# Finding the biaxial strain in the (100) plane that gives Si2GeSn3N8 (Pm) a target volume per atom

This section finds the biaxial strain in the (100) plane that gives Si2GeSn3N8 (Pm) a volume per atom of 13.352 Å³. The tolerance is 0.020 Å³. r2SCAN calculations in VASP 6.6.1 are used. The choice of setting is limited to -0.75, 0, +0.75 and +1.5 %.

The first run, at 0 %, gives 13.480 Å³.

The last result is too high, and stretching a crystal usually gives it more volume. The next setting is -0.75 %. It yields 13.357 Å³. That is close enough to 13.352 Å³. No further runs are needed.